# Identifying a crystal with a given maximum zone-centre phonon frequency without LO shift among crystals that contain scandium

Which of 10 crystals that contain scandium has a maximum zone-centre phonon frequency without LO shift of 478.4 cm⁻¹, within 20.0 cm⁻¹? The maximum zone-centre phonon frequency without LO shift is calculated for one candidate at a time with PBEsol in VASP 6.6.1. The volume per atom of each candidate is known from earlier calculations and is listed in the following table.

| candidate | volume per atom (Å³) |
|---|---|
| Sc2GaCo (P4/mmm) | 16.5 |
| LaScO3 (R-3c) | 13.1 |
| ScGaN2 (R3m) | 12.8 |
| ScNi2Si2 (I4/mmm) | 13.6 |
| LuScO3 (P2_1/m) | 11.8 |
| YSc2AlN4 (Pmmm) | 11.3 |
| Sc2InCo (P4/mmm) | 18.2 |
| YScIn2N4 (P2/m) | 12.6 |
| RbScHf2O6 (P4/mmm) | 14.7 |
| ScAg (CsCl type) | 19.4 |

Among crystals that contain scandium, a larger volume per atom has mostly gone together with a lower maximum zone-centre phonon frequency without LO shift in earlier results, and the choice of candidates is guided by this.

We start with ScGaN2, which gives 639.1 cm⁻¹.

The value exceeds the target, so we turn to a larger volume per atom and calculate ScNi2Si2 (13.6 Å³), which yields 474.3 cm⁻¹.

This crystal matches the target of 478.4 cm⁻¹ within the tolerance and is the one that was looked for.